Searching films that contain silicon for a target ionisation energy

The search covers 15 films that contain silicon. The goal is an ionisation energy of 7.76 eV within 0.10 eV, calculated for each candidate in turn with PBEsol in VASP 6.6.1. Before these calculations, another method, PBE, relaxed the structures. The table below lists the band gap of each candidate, taken from earlier calculations.

```
candidate        crystal structure              film  band gap (eV)
TiSiO4(100)                   Cmmm             6.3 Å           3.03
Si2Sn(010)                    Imm2   6.2 Å, H-capped           1.02
Si3GeSn2(010)                   Cm   8.2 Å, H-capped           0.84
Lu2Si3N4O3(100)            P-42_1m             7.6 Å           1.24
Si3Ge2Sn(100)                 Imm2   4.1 Å, H-capped           1.46
Si5Ge2C(100)                   I-4             5.3 Å           0.61
SiGe3Sn2(010)                   Cm   4.3 Å, H-capped           1.65
Si3Ge(11-20)                  P3m1   7.8 Å, H-capped           1.59
SiC(10-10)                wurtzite   8.0 Å, H-capped           2.84
Si2GeC(11-20)                  R3m             3.4 Å           0.58
Si2GeSn(11-20)                 R3m   8.2 Å, H-capped           1.05
Si2SnO6(001)                  C2/c            10.2 Å           1.37
SiGe2Sn(110)                 I-42d   6.3 Å, H-capped           1.17
SiGeO4(010)               P2_12_12             9.4 Å           3.00
SiGe(001)                     Pmma  22.4 Å, H-capped           0.62
```

We pick candidates with a simple rule that holds for films that contain silicon: a larger band gap usually comes with a higher ionisation energy.

1. For Si3Ge2Sn(100), the first candidate, you obtain 4.83 eV.
2. The value is too low. Next is TiSiO4(100), whose band gap of 3.03 eV is larger, and the result is 7.80 eV.

The value is close enough to 7.76 eV, so this crystal is the answer.